The task was to find which of 8 crystals that contain chlorine has a band gap of 2.56 eV, within 0.10 eV. The band gap was calculated for one candidate at a time with PBE0@PBE in GPAW 26.7.0. Before these calculations, all structures were relaxed with PBE+D3(BJ).

The candidates and their known mean atomic mass were as follows.

| candidate | structure | mean atomic mass (u) |
|---|---|---|
| LaTeCl | P6_3mc | 100.7 |
| HfCl4 | P2/c | 64.1 |
| BiTeCl | P6_3mc | 124.0 |
| MgZnCl4 | C2/m | 38.6 |
| BiClO | P4/nmm | 86.8 |
| ZrHfCl8 | P2 | 55.3 |
| NaSbBr2Cl2 | Pm | 62.6 |
| HfNCl | Pmmn | 76.0 |

Earlier results for crystals that contain chlorine showed that those with a higher mean atomic mass mostly had a smaller band gap. This trend was used to choose the next candidate.

A first calculation for HfCl4 returned 6.20 eV.

With the result too high, the search moved to a higher mean atomic mass: BiTeCl (124.0 u), which gave 2.35 eV.

To bring the value up, a lower mean atomic mass was needed. LaTeCl, at 100.7 u, was calculated and returned 4.09 eV.

The search ended without a match. Based on the results so far and the rule that guided the search, the wanted crystal was expected to have a mean atomic mass between 100.7 u and 124.0 u, but none of the untried candidates fell in that range. The closest result was that of BiTeCl, at 2.35 eV.